For LuTaO4 (P-4m2), the pressure is varied until the band gap comes to 2.425 eV, within 0.010 eV. The calculations use SCAN in VASP. Geometries were taken from a prior relaxation with PBE. Calculations are limited to 0, 5, 10, 15 and 20 GPa.

Starting at 0 GPa gives 2.515 eV. The value from the first run, taken at a range limit, exceeds the target. The search continues on the one open side with 5 GPa, which gives 2.464 eV.

A linear estimate from the last two runs puts the target near 8.8 GPa. The next run is at 10 GPa, the closest setting available, and gives 2.421 eV. This is within the tolerance, and the search ends after three runs.